For NaCl (rock salt), we searched for the share of Cl replaced by Br yielding a lattice parameter a of 5.68 Å within 0.02 Å, with each run calculated at the PBE level in GPAW. Runs can be carried out only at 0, 25, 50, 75 and 100 %, with no intermediate settings.

The first run, at 50 %, gives 5.87 Å. This is too high, and since a single run does not show which direction to take, a second run was made at 25 %, giving 5.78 Å. The value approaches the target but does not yet reach it. Going further, to 0 %, gives 5.68 Å. This agrees with the target of 5.68 Å within the tolerance, and the search therefore ends here.

A full record of these runs, arranged in the order in which they were performed, is given in the table that follows.

```
share replaced (%)	a (Å)
50	5.87
25	5.78
0	5.68
```